A target ionisation energy among films with (11-20) faces

Using WC in SIESTA, candidates from 11 films with (11-20) faces are calculated one after the other until one has an ionisation energy within 0.1 eV of 5.1 eV. Structures were relaxed beforehand with r2SCAN.

The table below collects the band gap of each candidate, known from previous calculations.

| candidate | crystal structure | film | band gap (eV) |
|---|---|---|---|
| Zn5Te4Se(11-20) | R3m | 4.2 Å | 2.77 |
| YAlO3(11-20) | R-3c | 7.9 Å | 4.06 |
| Al3AsPN(11-20) | P3m1 | 5.5 Å | 0.61 |
| MgZn4Te5(11-20) | R3m | 8.7 Å | 2.13 |
| GaInO3(11-20) | R3c | 10.5 Å | 1.36 |
| Ge3Sn(11-20) | P3m1 | 8.3 Å, H-capped | 1.23 |
| SnPb2Te2Se(11-20) | P-3m1 | 8.9 Å | 0.77 |
| K4HgP2(11-20) | R-3m | 8.4 Å | 0.42 |
| In2AsP(11-20) | R3m | 4.2 Å | 1.77 |
| SrCuAs(11-20) | P6_3/mmc | 4.2 Å | 1.16 |
| BaS(11-20) | NiAs type | 10.9 Å | 1.64 |

For films with (11-20) faces, past results show a larger band gap usually together with a higher ionisation energy. Candidates are picked accordingly. For SrCuAs(11-20), the first candidate, the calculated ionisation energy is 3.2 eV. Too low. Next is Zn5Te4Se(11-20), which has a larger band gap (2.77 eV), giving 5.6 eV. The linear estimate from the last two results is a band gap of about 2.43 eV. Of the crystals left, MgZn4Te5(11-20), at 2.13 eV, is nearest, and it gives 5.4 eV. The two most recent results, joined by a straight line, point to a band gap of roughly 1.17 eV. Ge3Sn(11-20), with 1.23 eV, is the nearest remaining candidate, and its calculation gave 4.6 eV. A linear estimate from the last two results places the target near a band gap of 1.79 eV. The closest remaining candidate is In2AsP(11-20) (1.77 eV), which gives 5.2 eV. That matches the target within tolerance, and the search ends with this crystal.